# Protocol: setting the electron affinity of GaAlN2 (P3m1) through the thickness of a film with (11-20) faces

At which thickness of a film with (11-20) faces does the electron affinity of GaAlN2 (P3m1) reach 3.528 eV, within 0.020 eV? This is answered by calculations with PBE+D4 in CP2K. Before these calculations, the crystal structures had been relaxed with PBEsol. The possible settings for a run are limited to 4.7, 6.3, 7.9 and 9.4 Å, so the answer has to be found among these values.

Run 1 is made at 7.9 Å. It gives 3.502 eV. A second run at 6.3 Å is needed, as the value is too low and one point alone cannot show which way to go. It yields 3.542 eV. This value satisfies the tolerance, so the protocol stops at this point.